**Selection of a crystal by surface energy from films that contain tantalum**

We sought, among 10 films that contain tantalum, a crystal with a surface energy of 1.251 J/m² to within 0.060 J/m². Candidates were calculated one after another with SevenNet-0 using SevenNet.

The following table gives the mean nearest-neighbour distance of the candidates, taken from earlier calculations.

```
candidate,crystal structure,film,mean nearest-neighbour distance (Å)
LaTaO4(001),P2_1/c,11.5 Å,1.9996
TaNb(010),Cmmm,13.9 Å,2.8065
TaNO(001),P2_1/c,5.2 Å,1.9180
Ta2NbC3(001),I4/mmm,6.7 Å,2.1800
Ta4N5(001),I4/m,6.4 Å,2.0964
Li2TaNbO6(11-20),R-3,7.8 Å,1.9462
Li4TaAlO6(010),Amm2,15.5 Å,1.8779
TaMoN(100),P4/nmm,7.7 Å,2.1203
TiTaSi4(010),Amm2,5.3 Å,2.4976
TaNb3N4(11-20),P-6m2,7.4 Å,2.1312
```

Among films that contain tantalum, a larger mean nearest-neighbour distance has mostly been found together with a higher surface energy in earlier results, and the selection of candidates was guided accordingly.

For Li2TaNbO6(11-20), the first candidate, the calculation yields 0.970 J/m². As the result falls short of the target, we turned to a crystal with a larger mean nearest-neighbour distance, namely Ta4N5(001) (2.0964 Å), which yields 1.251 J/m². The result for Ta4N5(001), 1.251 J/m², lies within the tolerance, and the search ends after two runs.